Calculations with PET-MAD-S 1.6 in UPET are used to find which of 9 crystals of space group P-43m has a density of 4.38 g/cm³, within 0.30 g/cm³. They are made for one candidate at a time.

For every candidate the mean atomic mass is already known, and the table below lists it.

| candidate | mean atomic mass (u) |
|---|---|
| Hf4PdPt3Ge4 | 141.34 |
| Mg3As2P4 | 38.52 |
| In4As3P | 89.38 |
| Zr4PdPt3Ge4 | 112.26 |
| Hg3PbS4 | 117.15 |
| Ti4PdPt3Ge4 | 97.80 |
| AlGa3Sb4 | 90.40 |
| LiBF4 | 15.62 |
| Cu4I3Br | 89.35 |

For crystals of space group P-43m, previous results indicate that the mean atomic mass and the density tend to rise together, those with a higher mean atomic mass mostly having a higher density. We use this to pick candidates.

1. First we calculate Zr4PdPt3Ge4, which gives 9.52 g/cm³.
2. This is too high, so the next candidate should have a lower mean atomic mass: LiBF4, with a mean atomic mass of 15.62 u. It gives 2.65 g/cm³.
3. The two latest results, taken on a straight line, point to a mean atomic mass of roughly 39.96 u. We choose Mg3As2P4, whose mean atomic mass of 38.52 u is the nearest remaining, and obtain 2.91 g/cm³.
4. This is too low, so the next candidate should have a higher mean atomic mass: Cu4I3Br, with a mean atomic mass of 89.35 u. It gives 5.70 g/cm³.

After four runs, the search stops here with nothing found. Read together with the rule that guided the choice of candidates, the results place the mean atomic mass of the wanted crystal between 38.52 u and 89.35 u. No candidate that remains untried has a mean atomic mass in that interval, and the nearest value obtained was 5.70 g/cm³, for Cu4I3Br.